Searching crystals that contain zirconium for a crystal with the elastic constant C11 I need

The question is which of 14 crystals that contain zirconium has an elastic constant C11 of 445.7 GPa, within 10.0 GPa. The elastic constant C11 is calculated for one candidate at a time with PET-OMat-S in UPET 0.3.1. From earlier calculations, the formation energy of each candidate is already known:

```
candidate	structure	formation energy (eV/atom)
ZrHfAl2Fe2	P-62m	-0.382
ZrAg5	F-43m	0.069
YZrCu2Ru2	P3m1	-0.251
ZrHf2CN2	I4/mmm	-1.565
ZrWB4	P-6m2	-0.472
Zr5Al2C3	R-3m	-0.762
ZrSi3Ge2N8	R-3m	-0.609
Zr6GaSn	P-6m2	-0.324
Zr5C2N3	R-3m	-1.498
ZrCoSi2	P4/mmm	-0.390
ZrTaN2	P-3m1	-1.176
ZrCo2Si2	I4/mmm	-0.801
ZrSiS4	R-3m	-0.496
ZrHf2W3N6	P-6	-1.081
```

The choice of candidates is guided by earlier results for crystals that contain zirconium, in which a higher formation energy has mostly gone together with a lower elastic constant C11. First up is ZrCo2Si2, with a result of 285.7 GPa. The result is too low, so a crystal whose formation energy is lower comes next. That is ZrTaN2 (-1.176 eV/atom), which gives 401.0 GPa. From a straight line through the last two points, the target should lie at a formation energy of around -1.321 eV/atom. Zr5C2N3, at -1.498 eV/atom, is the closest of those left and gives 420.4 GPa. That is too low, so the next candidate should have a formation energy that is lower: ZrHf2CN2, with -1.565 eV/atom. It gives 446.0 GPa. Since this meets the target value 445.7 GPa, the search is finished.